## Choosing the biaxial strain in the (0001) plane that gives TaWSi2C4 (P3m1) a target mean nearest-neighbour distance

This search seeks the biaxial strain in the (0001) plane for which the mean nearest-neighbour distance of TaWSi2C4 (P3m1) equals 1.942 Å within 0.001 Å. All runs are PET-OMat-S calculations in UPET. Only the settings -2.4, -1.6, -0.8 and 0 % are available for calculation.

The first run, at 0 %, gives 1.952 Å. The search has so far given a value that is too high. We used the fact that stretching a crystal usually moves its atoms apart to choose the next setting. That setting is -0.8 %. The result is 1.947 Å.

The last two runs, joined by a straight line, point to about -1.60 %. The closest available setting, -1.6 %, gives 1.942 Å. This run at -1.6 % gives 1.942 Å, which meets the target of 1.942 Å. The search took three runs.